## Finding the share of Cd replaced by Hg at which ZnCd3Se2S2 (Pmm2) reaches a wanted band gap

We look for the share of Cd replaced by Hg at which ZnCd3Se2S2 (Pmm2) has a band gap of 1.28 eV (to within 0.07 eV), using r2SCAN in VASP. Runs can be performed at 0, 33.3, 66.7, 83.3 and 100 %, but not at any intermediate setting.

Starting at 83.3 %, we obtain 0.18 eV.

That is below the target. A second run, at 33.3 %, gives 0.84 eV and shows the direction.

The last step went the right way but not far enough, so we go on to 0 %, which gives 1.31 eV.

This is within the tolerance, so the search ends here after three runs.

By interpolation, the setting for exactly 1.28 eV is close to 2.1 %.

For reference, all of these runs are collected below in the order they were carried out.

| share replaced (%) | band gap (eV) |
|---|---|
| 83.3 | 0.18 |
| 33.3 | 0.84 |
| 0 | 1.31 |